### Transverse strain of Ca2V2O5 (Pbam) as a function of strain along [100] under uniaxial stress

To find the strain along [100] under uniaxial stress that gives Ca2V2O5 (Pbam) a transverse strain of -0.7 % (within 0.1 %), we ran a series of PBE calculations in VASP. Only the settings -2.4, -1.2, +1.2 and +2.4 % can be used here, so any value in between has to be judged from these runs.

We start at -1.2 %. This gives 0.4 %. The current value is too high, and a crystal that is stretched in one direction usually shrinks across it. This points to +1.2 % as the next setting. The run gives -0.4 %.

A straight line through the last two runs reaches the target at about +2.1 %. The nearest available setting is +2.4 %, which gives -0.7 %. That result is close enough to the target, and the search ends.